It is to be found which of 11 crystals that contain aluminium reaches a band gap of 1.2 eV to within 0.1 eV. For this, RPBE calculations in Quantum ESPRESSO 7.5 are run on one candidate at a time. The structures used here had been relaxed beforehand with PBE. Each candidate is listed below with its mean atomic mass, which was known beforehand.

```
candidate    structure  mean atomic mass (u)
ScAlGaInN4          Pm                    39
LaAl3Au           I4mm                    83
Al3InN4           P3m1                    31
Al4As3P          P-43m                    45
AlIn3N4           P3m1                    53
VAlSn2O8           I-4                    37
Ga3AlN4             Pm                    37
AlIn2As3         I-4m2                    80
YSc2Al2InN6         C2                    36
Al3W2             Fmmm                    90
AlGa2InO6           Cm                    38
```

For crystals that contain aluminium, it is known from earlier results that a higher mean atomic mass mostly goes with a smaller band gap. Candidates are chosen with this in mind. A first calculation was made for Al4As3P, giving 1.5 eV. The last result lies above the target, which points to a crystal with a higher mean atomic mass. AlIn2As3, at 80 u, produces 0.2 eV. According to a straight line through the last two results, a mean atomic mass of about 53 u is needed. The nearest remaining candidate, AlIn3N4 (53 u), gave 0.3 eV. The search has been concluded without a match. On the basis of the results obtained so far and the rule used to guide the search, the wanted crystal is expected to have a mean atomic mass between 45 u and 53 u, but none of the untried candidates falls in that range. The closest result, 1.5 eV, was obtained for Al4As3P.